## Search among films with (100) faces for a target electron affinity

We search 11 films with (100) faces for an electron affinity of 4.600 eV within 0.070 eV. The electron affinity of each candidate is calculated separately with PBEsol in Quantum ESPRESSO.

The band gap of each candidate is known from earlier calculations. The values are listed below.

| candidate | crystal structure | film | band gap (eV) |
|---|---|---|---|
| MgZnCdO3(100) | Imm2 | 6.7 Å | 1.1 |
| Sr2ScVO6(100) | I4/m | 5.5 Å | 2.1 |
| Nb2SeCO2(100) | P2_1 | 10.9 Å | 0.6 |
| TiSiO4(100) | C2/m | 4.4 Å | 1.7 |
| NaSbO3(100) | Pnma | 8.2 Å | 1.0 |
| CaLaAlO4(100) | I4mm | 7.4 Å | 3.1 |
| GaIn2AsP2(100) | Imm2 | 8.2 Å | 1.1 |
| In3As2P(100) | Imm2 | 6.4 Å | 0.4 |
| Al2InSbAs2(100) | Imm2 | 8.4 Å | 0.9 |
| Ga3As2P(100) | Pmn2_1 | 4.0 Å | 1.6 |
| Cu2GeSe3(100) | Imm2 | 4.0 Å | 0.5 |

Earlier results for films with (100) faces show that those with a larger band gap mostly have a smaller electron affinity. This guides the choice among the candidates. For Al2InSbAs2(100), the first candidate, the electron affinity is 4.099 eV. The value lies below the target. The next choice is Cu2GeSe3(100), with a smaller band gap of 0.5 eV. It gives 4.232 eV. Since the value is too low, In3As2P(100) is taken next for its smaller band gap of 0.4 eV. The result is 4.590 eV. This value is within the tolerance. The search ends with this crystal, after three runs.